Adjusting the pressure to reach a set mean nearest-neighbour distance in SrTiO3 (cubic perovskite)

Using PBE in Quantum ESPRESSO 7.5, we determined the pressure required for the mean nearest-neighbour distance of SrTiO3 (cubic perovskite) to equal 2.101 Å within 0.003 Å. Runs are available at 0, 4, 8, 12 and 16 GPa and at no other settings.

The first run was performed at 0 GPa and gave 2.132 Å.

The current result was too high, and given that pressure usually brings the atoms closer together, the appropriate next setting was 4 GPa. This run returned 2.116 Å.

A linear estimate based on the last two runs places the target near 7.8 GPa. We therefore calculated at 8 GPa, the closest available setting, and obtained 2.102 Å.

The result is within the tolerance, and no further runs were needed. In total the search took three runs.